Using LAMMPS with MEAM, the search determines the strain along [1-100] under uniaxial stress at which the volume per atom of SiC (wurtzite) equals 10.19 Å³, within a tolerance of 0.01 Å³. Runs are possible only at the following settings: -3, -2, -1 and 0 %.

A first calculation at 0 % yields 10.35 Å³. The latest result is too high. The next setting is taken from the side indicated by the fact that stretching a crystal usually gives it more volume, so the search proceeds to -1 %, where the value is 10.29 Å³.

Drawing a straight line through the two most recent results puts the target near -2.7 %, so the next run uses the closest available setting, -3 %, and obtains 10.19 Å³. This meets the target within the allowed tolerance, and the search ends with three runs in total.